Aim of this series: the pressure giving Ba2ZrTiO6 (P4/mmm) a minimum direct gap of 2.477 eV within 0.010 eV, found from runs with PBE+U in SIESTA. The runs were limited to 0, 4, 8 and 16 GPa. No other settings were possible.

A first calculation at 0 GPa gave 2.450 eV. The first run had used a setting at one end of the range, and its result was too low. Only settings on one side were left, so 4 GPa came next. It gave 2.516 eV. The search ended without a match. The target, 2.477 eV, lay between the results for 0 GPa and 4 GPa, two neighbouring settings, yet both missed it by more than the tolerance. 0 GPa came closest at 2.450 eV. Linear interpolation put the target at roughly 1.6 GPa.